Finding the pressure that gives B2SbAs (P-4m2) the wanted isotopically pure lattice thermal conductivity at 300 K

We want the pressure at which B2SbAs (P-4m2) has an isotopically pure lattice thermal conductivity at 300 K of 357.0 W/(m K), within 2.0 W/(m K). The calculations for this are done with PBEsol in VASP. For this question, the runs are limited to 0, 4, 8 and 12 GPa. Other settings cannot be computed here.

For a start, we try 8 GPa, which gives 387.2 W/(m K).

Since the value is too high and we do not yet know which way to go, we add a run at 4 GPa, which gives 376.3 W/(m K).

Following a straight line through the last two runs, the target should be at about -3.1 GPa. So we try 0 GPa, the nearest available setting, and get 357.2 W/(m K).

This result is within the tolerance, and we are done after three runs.